Goal: find the biaxial strain in the (001) plane that brings the density of CaMgSi2O6 (C2/c) to 3.31 g/cm³, give or take 0.01 g/cm³. Method: LDA, code: VASP 6.6.1. Calculations can be done at -2, -1, 0, +1 and +2 %, and at no other setting.

We start at +2 % and get 3.27 g/cm³. The current result is too low. It helps to recall that stretching a crystal usually lowers its density. Following that, we moved to +1 %, with a result of 3.33 g/cm³. We stop here with no setting that works. The results for +1 % and +2 % lie on either side of 3.31 g/cm³, and these two settings are next to each other, so there is nothing in between to try. Neither is within the tolerance. The closest is +1 %, giving 3.33 g/cm³, and a straight line between the two results crosses the target at about +1.3 %.